Determination of the biaxial strain in the (0001) plane yielding a specified maximum zone-centre phonon frequency without LO shift for C (R-3m)

A maximum zone-centre phonon frequency without LO shift of 1740 cm⁻¹, within 10 cm⁻¹, was sought for C (R-3m) by varying the biaxial strain in the (0001) plane. All runs were performed with LDA in CP2K 2026.2. Calculations can be performed only at the following settings: -2, -1, 0, +1 and +2 %.

The first run, at +1 %, gave 1566 cm⁻¹. As the value was too low and the direction of change was not yet known, a second run was made at +2 %. It gave 1510 cm⁻¹. By a linear estimate, the target is reached at about -2.1 %. The run at the nearest setting, -2 %, yielded 1745 cm⁻¹. This result is within the tolerance, so the search was concluded.

The table below gives every run in the sequence in which it was carried out.

```
strain (%)  max. phonon at Γ, no LO shift (cm⁻¹)
1                                           1566
2                                           1510
-2                                          1745
```